Goal: find the pressure that brings the band gap of AlInSbP (Pmm2) to 0.44 eV within 0.01 eV, using AM05 calculations in SIESTA. For this check, calculations are possible at 0, 0.5, 1 and 2 GPa only, and I cannot add intermediate settings.

The first run, at 0 GPa, gives 0.34 eV. I began at one end of the available settings. The value was too low, so the only settings left to try were on one side, and I continued with 0.5 GPa. It gave 0.37 eV. The straight line through the last two results meets the target at about 1.67 GPa. At 2 GPa, the closest setting, the result is 0.44 eV. The result is within tolerance of the target, so no further runs are needed. Total: three runs.

For reference, I have collected all runs in the table that follows, in the order in which they were made.

| pressure (GPa) | band gap (eV) |
|---|---|
| 0 | 0.34 |
| 0.5 | 0.37 |
| 2 | 0.44 |